Calculations with PBE in VASP 6.6.1 were used to find the strain along [100] under uniaxial stress giving Li2ZnCdP2 (P-4m2) a transverse strain of 0.225 %, within 0.040 %. No runs were possible between or beyond the listed settings, which were -2, -1, +1 and +2 %.

A first run at -2 % gave 0.421 %.

The value so far was too high. Since a crystal that is stretched in one direction usually shrinks across it, the next run used -1 %, which gave 0.207 %.

This was close enough to 0.225 %, and the search was closed after two runs.